Search among crystals of the CsCl type for a target elastic constant C12

To identify a crystal with an elastic constant C12 of 199 GPa (tolerance 7 GPa) among 13 crystals of the CsCl type, candidates were calculated sequentially with CHGNet 0.3.0 in the chgnet package.

Values of mean nearest-neighbour distance for each candidate, from earlier calculations, are listed below.

```
candidate  mean nearest-neighbour distance (Å)
MgSc                                    3.0994
VRu                                     2.6093
MnAu                                    2.7908
YHg                                     3.2315
VFe                                     2.4996
LaZn                                    3.2538
YMg                                     3.2934
LiPb                                    3.0828
LuMg                                    3.2310
ScRu                                    2.7808
AlRh                                    2.6025
CoGe                                    2.5132
YAu                                     3.1284
```

The selection uses a trend from earlier results for crystals of the CsCl type: where the mean nearest-neighbour distance is larger, the elastic constant C12 is mostly lower. ScRu is calculated first and gives 155 GPa. Since the value is below the target, AlRh is chosen next for its smaller mean nearest-neighbour distance of 2.6025 Å. It yields 126 GPa. For AlRh, the value shifted in the wrong direction. The mean nearest-neighbour distance therefore does not determine the result alone, and further candidates are needed. Since the value is below the target, VFe is chosen next for its smaller mean nearest-neighbour distance of 2.4996 Å. It yields 200 GPa. The crystal therefore matches the target, and no further candidates are needed.